**Matching a required formation energy within a set of crystals that contain tin**

Which of 11 crystals that contain tin has a formation energy of -0.4142 eV/atom, within 0.0900 eV/atom? Candidates were calculated one at a time using PBEsol in Quantum ESPRESSO.

For all candidates, the mean atomic mass was available beforehand, as listed below.

| candidate | mean atomic mass (u) |
|---|---|
| AuPtGe5Sn3 (P1) | 111.13 |
| CdSnSeS (R-3m) | 85.54 |
| Mn2FeSn (Ama2) | 71.11 |
| Cu2SnS3 (Cc) | 57.00 |
| LiInSn (half-Heusler) | 80.16 |
| Ca2SnPCl3 (P4/mmm) | 48.03 |
| Si2GeSnO8 (Cmm2) | 31.29 |
| SnSiO3 (Cm) | 38.96 |
| CaTi2SnO6 (Pmm2) | 35.05 |
| In2SnO5 (Pnma) | 53.54 |
| NiCu8Sn3 (I-4m2) | 76.93 |

The candidates were ordered using a trend found in earlier results for crystals that contain tin: those with a higher mean atomic mass mostly had a higher formation energy. The first candidate was AuPtGe5Sn3, with a formation energy of -0.1019 eV/atom. To bring the value down, a lower mean atomic mass was needed. CdSnSeS, at 85.54 u, was calculated and returned -0.4652 eV/atom. The requirement was met, and no further crystals were examined.